The task is to find, among 13 films that contain tantalum, a crystal whose density of states near the Fermi level is 0.542 states/eV per atom to within 0.030 states/eV per atom. Each candidate is calculated separately using VASP with PBE. Before choosing, I collected the mean nearest-neighbour distance of each candidate from earlier calculations, as shown in the following table.

| candidate | crystal structure | film | mean nearest-neighbour distance (Å) |
|---|---|---|---|
| TaWMo(010) | Cmmm | 13.5 Å | 2.72 |
| TaAg3(111) | Cu3Au type | 7.2 Å | 2.87 |
| TaC(001) | rock salt | 17.9 Å | 2.20 |
| Ta2Si(101) | I4/mcm | 7.9 Å | 2.59 |
| TaMoN2(10-10) | P-3m1 | 7.5 Å | 2.14 |
| TaAl3(100) | I4/mmm | 5.8 Å | 2.72 |
| HfTaN2(11-20) | P-6m2 | 7.6 Å | 2.12 |
| Ta2WSi6(001) | C222 | 19.7 Å | 2.56 |
| Ta2Co(101) | I4/mcm | 3.9 Å | 2.38 |
| TaWCO(11-20) | P3m1 | 7.6 Å | 2.01 |
| TaN(10-10) | P-62m | 10.6 Å | 2.03 |
| TiTaSiGe(100) | Pmmn | 7.2 Å | 2.56 |
| TaNbCN(11-20) | P3m1 | 7.5 Å | 2.14 |

For films that contain tantalum, the density of states near the Fermi level is mostly higher where the mean nearest-neighbour distance is larger, according to earlier results. This guided my choice.

The first candidate is TaAl3(100), with a density of states near the Fermi level of 0.603 states/eV per atom.

Since the result is too high, I moved to Ta2Si(101), whose mean nearest-neighbour distance is smaller at 2.59 Å. The result is 0.831 states/eV per atom.

Against the rule of thumb, Ta2Si(101) took the result further from the target. The mean nearest-neighbour distance is clearly not the only factor, and the search goes on. Since the result is too high, I moved to Ta2Co(101), whose mean nearest-neighbour distance is smaller at 2.38 Å. The result is 1.305 states/eV per atom.

For Ta2Co(101) the value moved the wrong way, contrary to what the rule of thumb suggests. So the mean nearest-neighbour distance does not decide everything, and I carry on. Since the result is too high, I moved to TaN(10-10), whose mean nearest-neighbour distance is smaller at 2.03 Å. The result is 0.446 states/eV per atom.

Drawing a straight line through the two latest results suggests a mean nearest-neighbour distance of roughly 2.07 Å. The closest remaining crystal is HfTaN2(11-20), at 2.12 Å, which yields 0.539 states/eV per atom.

I therefore ended the search here, since this is the crystal I set out to find.